Using CP2K with PBE+D3(BJ), we determined which share of Sb replaced by P brings the maximum zone-centre vibration frequency of AlSb (zinc blende) to 446 cm⁻¹, allowing a deviation of 5 cm⁻¹. Runs are available at 0, 25, 50, 75 and 100 % and at no other settings.

Starting at 50 %, we obtain 391 cm⁻¹. The value falls short of the target. To establish the direction of change, we ran a second calculation at 100 %, which yields 445 cm⁻¹. This lies within the tolerance, and the search ends here.